# Adjusting the pressure to reach a set mean nearest-neighbour distance in Si3SnC4 (P-43m)

At which pressure does the mean nearest-neighbour distance of Si3SnC4 (P-43m) come to 1.9325 Å, within 0.0020 Å? This was determined from GFN1-xTB calculations performed in tblite. Runs are available at 0, 4, 8 and 12 GPa and at no other settings.

We began at 0 GPa, which yielded 1.9447 Å.
The next setting, 8 GPa, was selected on physical grounds: the value so far was too high, and pressure usually brings the atoms closer together. This run gave 1.9203 Å.
From a linear estimate through the last two runs, the target should be reached at roughly 4.0 GPa. At 4 GPa, the closest accessible setting, the value was 1.9319 Å.
The result is within the tolerance, and no further runs were needed. In total the search took three runs.